Tuning the minimum direct gap of H4C5 (P2_1/c) by pressure

The aim is to find the pressure that brings the minimum direct gap of H4C5 (P2_1/c) to 4.501 eV, within 0.010 eV. Each run is a GLLB-SC calculation in GPAW 26.7.0. The crystal structures had been relaxed with r2SCAN+D3(BJ) before these calculations. For reference, the available settings are 0, 0.5, 1 and 1.5 GPa, and no others.

Starting at 0 GPa, the calculation gives 4.594 eV. A value above the target at the outermost setting leaves settings on one side only. The next, 1 GPa, yields 4.434 eV.

From the last two runs, a linear estimate gives roughly 0.58 GPa. The next run is at 0.5 GPa, the nearest available setting, with a result of 4.507 eV. The result meets the target within the tolerance, which ends the search after three runs.